**Target formation energy search in crystals that contain indium**

Using SIESTA 5.4.2 with PW91, candidates from 12 crystals that contain indium are calculated one by one until one has a formation energy of -0.80 eV/atom within 0.07 eV/atom. Each candidate's mean atomic mass is known in advance and listed below.

```
candidate          mean atomic mass (u)
AlIn2BN4 (P3m1)                      40
Li2InNi (F-43m)                      47
AlIn4As5 (I-4)                       86
In4Ni3Pt (R3)                       104
YAl2InN4 (Cmmm)                      39
InCu2Ag3 (P-6m2)                     94
AlInO3 (Cm)                          38
ScInCu2O4 (P2/m)                     44
InN (zinc blende)                    64
InAgO (Cmme)                         80
Ga3In2Sb4P (R3m)                     96
GaInCu2O4 (P2/m)                     47
```

For crystals that contain indium, a higher mean atomic mass has mostly gone with a higher formation energy in earlier results. The choice is guided by that. For AlIn2BN4, the first candidate, the formation energy is -0.33 eV/atom. Above target, so the search moves to a lower mean atomic mass: AlInO3 at 38 u gives -2.17 eV/atom. With the value too low, YAl2InN4 is tried next for its higher mean atomic mass of 39 u. Result: -0.88 eV/atom. Outcome: no crystal found. The results and the guiding rule point to a mean atomic mass between 39 u and 40 u for the wanted crystal, with -0.80 eV/atom as the aim, yet no untried candidate lies in that interval. Runs made: three runs. Closest result: -0.88 eV/atom, for YAl2InN4.